Among 11 crystals that contain antimony, the search looks for one with an effective electron mass of 0.39 mₑ, within 0.04 mₑ. Each candidate is calculated separately with PW91 in SIESTA.

Earlier calculations give the band gap of each candidate, listed below.

```
candidate   structure  band gap (eV)
Al2GaSb2As         Pm           0.34
CsSbF6            R-3           4.42
Ga4SbAsP2         I-4           0.49
Al7Sb4P3          R3m           0.38
Al3Sb2As        I-4m2           0.93
YSbO4            P2/c           1.74
B7Sb4P3           R3m           0.42
LiCr4SbO8       I-4m2           1.04
Y2TaSbO8           P2           2.74
ScGaSb2          P3m1           0.39
ScAlSb2O6        C2/m           1.17
```

Earlier results for crystals that contain antimony show that those with a larger band gap mostly have a larger effective electron mass. The search uses this to choose the next candidate.

The first candidate is Al3Sb2As, with an effective electron mass of 0.10 mₑ. The result lies below the target. Next is ScAlSb2O6, whose band gap of 1.17 eV is larger, and the calculation gives 0.22 mₑ. The result is too low, so the next candidate has a larger band gap: YSbO4, with 1.74 eV. It gives 0.42 mₑ. That is within the tolerance, which ends the search with this crystal.